At which biaxial strain in the (001) plane does the volume per atom of ZnO (rock salt) reach 10.039 Å³, within 0.030 Å³? Calculations with PET-OMAD-S in UPET can answer this. Runs were possible at a fixed set of settings only. These were 0, +1.5, +3 and +4.5 %.

We start at 0 %. The result is 9.714 Å³.

The current value is too low. Here the physics helps, since stretching a crystal usually gives it more volume. The next setting is therefore +1.5 %. It gives 9.841 Å³.

A straight line through the last two runs hits the target at about +3.8 %. The nearest available setting is +4.5 %. It gives 10.118 Å³.

Draw a straight line through the last two points. It reaches the target near +3.6 %. At +3 %, the nearest option, the result is 9.974 Å³.

Between +3 % and +4.5 % there are no other settings to try. Their results fall on either side of 10.039 Å³, but neither is close enough. The nearer one is +3 %, which gives 9.974 Å³. A straight line between the two results crosses the target at about +3.7 %.